**Search of crystals of space group P2_1/m for a set value of minimum direct gap**

Among 11 crystals of space group P2_1/m, one with a minimum direct gap of 1.077 eV is wanted, to within 0.050 eV. The minimum direct gap is obtained for each candidate in turn with PBE, using CP2K 2026.2. For each candidate, the mean nearest-neighbour distance is already known from previous calculations and is tabulated below.

| candidate | mean nearest-neighbour distance (Å) |
|---|---|
| YGa2N3 | 2.005 |
| ZrTiSe4 | 2.639 |
| ZrTiS4 | 2.495 |
| Hf2GeN4 | 1.956 |
| ZrHfSe4 | 2.711 |
| HfGeO4 | 1.876 |
| HfTiS4 | 2.487 |
| Si3Ge | 2.381 |
| ZrHfS4 | 2.570 |
| SiGe | 2.396 |
| TaNbS5 | 2.265 |

Earlier results for crystals of space group P2_1/m show that those with a larger mean nearest-neighbour distance mostly have a smaller minimum direct gap. This trend, which holds for crystals of space group P2_1/m, guides the choice of candidates. For TaNbS5, the first candidate, the minimum direct gap comes out at 0.909 eV. The result is below the target, which points to a crystal with a smaller mean nearest-neighbour distance. YGa2N3, whose mean nearest-neighbour distance is 2.005 Å, gives 1.052 eV. YGa2N3 meets the target with 1.052 eV.